# Minimum optical phonon frequency screening of crystals that contain indium

Among 12 crystals that contain indium, we look for one whose minimum optical phonon frequency equals 52.71 cm⁻¹ within 4.00 cm⁻¹. VASP calculates the minimum optical phonon frequency at the LDA level for one candidate at a time. Each candidate's mean atomic mass is already known and appears below.

<table>
<tr><th>candidate</th><th>mean atomic mass (u)</th></tr>
<tr><td>InMo3S3 (P6_3/m)</td><td>71.3</td></tr>
<tr><td>MgInGe (half-Heusler)</td><td>70.6</td></tr>
<tr><td>GaIn3SbP3 (R3m)</td><td>78.6</td></tr>
<tr><td>In2TeSe (R3m)</td><td>109.1</td></tr>
<tr><td>Li5InTeN2 (P4/mmm)</td><td>33.9</td></tr>
<tr><td>InAlN2 (P3m1)</td><td>42.5</td></tr>
<tr><td>In3AsP2 (I-4m2)</td><td>80.2</td></tr>
<tr><td>YScInN3 (P3m1)</td><td>48.5</td></tr>
<tr><td>GaInP2 (P-4m2)</td><td>61.6</td></tr>
<tr><td>Sc2AlInN4 (P2/m)</td><td>36.0</td></tr>
<tr><td>Al5InSb6 (P31m)</td><td>81.7</td></tr>
<tr><td>Sc2InN3 (P-3m1)</td><td>41.1</td></tr>
</table>

For crystals that contain indium, earlier results link a higher mean atomic mass to a lower minimum optical phonon frequency in most cases, and the search follows this trend.

The first calculation, for YScInN3, returns a minimum optical phonon frequency of 107.87 cm⁻¹.

Above target. Next comes GaIn3SbP3, with a higher mean atomic mass (78.6 u), and the result is 53.53 cm⁻¹.

The result lies within the tolerance, so this is the crystal we look for, found after two runs.